The biaxial strain in the (001) plane required for a chosen volume per atom in BaMnAsCl (Cm)

The volume per atom of BaMnAsCl (Cm) depends on the biaxial strain in the (001) plane. We seek the setting that gives 28.9 Å³, within 0.1 Å³, using calculations with rev-vdW-DF2 in VASP 6.6.1. Runs may be carried out at 0, +1.2, +2.4 and +3.6 %, and at no other settings.

Starting at +3.6 %, we obtain 30.0 Å³. Because stretching a crystal usually gives it more volume, a result that is too high tells us on which side of the current setting to look. The next run uses +1.2 % and yields 29.3 Å³. A straight line through the last two runs reaches the target at about −0.2 %. The nearest available setting is 0 %, which gives 28.9 Å³. This agrees with the target within the tolerance, and the search concludes.